The goal is a density of states near the Fermi level of 1.36 states/eV per atom for Nb3Sn (Pm-3n), give or take 0.01 states/eV per atom. The question is what biaxial strain in the (001) plane gets there. We use PBEsol calculations in FLEUR MaX-R8.1 to find out. Before these calculations, the structures had been relaxed with r2SCAN. Runs were possible at a fixed set of settings only. These were 0, +0.5, +1 and +1.5 %.

The first run is at 0 %. It gives 1.47 states/eV per atom.

The search began at an extreme setting. The result came out too high. Only settings on one side can bring it down, so +0.5 % is next. The new value is 1.36 states/eV per atom.

This is close enough to the target of 1.36 states/eV per atom. The search stops after two runs.